The question here is which of 11 crystals of three elements has a band gap of 3.68 eV, within 0.10 eV. We calculate the band gap one candidate at a time with PBE in VASP 6.6.1. We start from what earlier calculations tell us about the formation energy of each candidate:

```
candidate         formation energy (eV/atom)
CaCuS2 (P4/mmm)                        -1.00
YGa4N5 (Immm)                          -0.25
Si3GeC2 (I-4m2)                         0.17
Ba2MgCl6 (P-3m1)                       -2.22
MgHgS2 (P3m1)                          -0.76
TiSiGe (F222)                          -0.46
ZrHfO4 (P2_1)                          -3.51
MgRuO3 (C2/c)                          -1.56
NbInO4 (I-4m2)                         -2.12
TiGe2O6 (C2)                           -2.09
TaIrSi (Pnma)                          -0.81
```

For crystals of three elements, earlier results suggest that a higher formation energy mostly goes with a smaller band gap. That tells us which candidate to try.

1. The first candidate is YGa4N5, which gives 0.39 eV.
2. This is below the target. The next crystal is Ba2MgCl6, whose formation energy of -2.22 eV/atom is lower. It gives 3.67 eV.

This one works: Ba2MgCl6 gives 3.67 eV. That makes two runs altogether.